Search of crystals that contain barium for a given elastic constant C44

Target: elastic constant C44 of 34 GPa, tolerance 3 GPa, among 10 crystals that contain barium. Elastic constant C44 is computed per candidate, using PBEsol in VASP. Earlier calculations supply mean nearest-neighbour distance for all candidates, listed below.

```
candidate	structure	mean nearest-neighbour distance (Å)
BaSrF4	P4/nmm	2.56
BaIn2P2	P6_3/mmc	2.74
Ba2TiO4	I4/mmm	2.20
BaLiTeF	P4/nmm	2.70
Ba3GeO	Pm-3m	2.87
Ba3HfSn2O9	P-3m1	2.24
BaCa3O	Pm-3m	2.85
BaNa2S2	P-3m1	2.87
BaClF	P4/nmm	2.80
BaSrHfTiO6	F-43m	2.15
```

Earlier results on crystals that contain barium show a trend: where mean nearest-neighbour distance is larger, elastic constant C44 is mostly lower. Candidates are chosen with this in mind.

Starting with BaCa3O, the elastic constant C44 comes out as 23 GPa. This lies below the target. A crystal with a smaller mean nearest-neighbour distance is tried next: BaIn2P2, at 2.74 Å. The result is 33 GPa. That matches the target of 34 GPa, so this crystal is the answer. Search closed after two runs.